**Search for the strain along [111] under uniaxial stress that gives Al3Co (Cu3Au type) the wanted uniaxial stress**

Here the question is at what strain along [111] under uniaxial stress the uniaxial stress of Al3Co (Cu3Au type) comes to 1.483 GPa within 0.300 GPa, and it is answered by SevenNet-l3i5 calculations run in SevenNet. Runs are restricted to -2.4, -1.2, +1.2 and +2.4 %.

At +2.4 %, the initial value is 3.001 GPa.

It is known that more stretching needs more tensile stress. With the current value too high, +1.2 % is chosen next and yields 1.541 GPa. This lies within the tolerance, so the search ends here.